Using PBEsol in VASP, we look for the biaxial strain in the (001) plane that brings the density of BaSr2Sn3O9 (P4/mmm) to 6.447 g/cm³, within 0.020 g/cm³. What we have to work with is a fixed set of settings, namely -1.6, -0.8, 0, +0.8 and +1.6 %.

Beginning at +0.8 %, the result is 6.527 g/cm³.

What we have so far is too high. Physics helps here: stretching a crystal usually lowers its density. Following that, the next setting is +1.6 %, and it gives 6.451 g/cm³.

That is within the tolerance of the target, so the search stops here.